Calculations with PET-OMat-S in UPET 0.3.1 were used to determine the share of Si replaced by Ge at which Si (diamond) attains a longitudinal speed of sound of 5.09 km/s, within 0.10 km/s. Within this study, runs can be made at 0, 25, 50, 75 and 100 % and at no other setting.

A first calculation at 75 % results in 5.36 km/s. This is too high. Since one run does not show which direction to take, a second run was made at 50 %, giving 6.13 km/s.

The last step went the wrong way, so the next run was made on the other side, at 100 %. It gives 4.71 km/s. Neither 75 % nor 100 %, which are neighbouring settings, gives a result within the tolerance, although the target of 5.09 km/s lies between their values. The closest result is that of 75 %, namely 5.36 km/s. A linear estimate between the two points gives about 85 %.